Calculations with HSE06@PBE in GPAW 26.7.0 were used to determine at which pressure the minimum direct gap of LaIn2SbO6 (P-3m1) comes to 3.410 eV, within 0.006 eV. Before these calculations, all structures were relaxed with PBEsol. Runs are available at 0, 1.5, 3 and 6 GPa and at no other settings, which means the setting in question can only be one of these.

At 3 GPa, the first value obtained is 3.424 eV.

Being too high, this value calls for a second run to settle the direction, made at 6 GPa and giving 3.410 eV.

This lies within the tolerance, so the search ends here after two runs.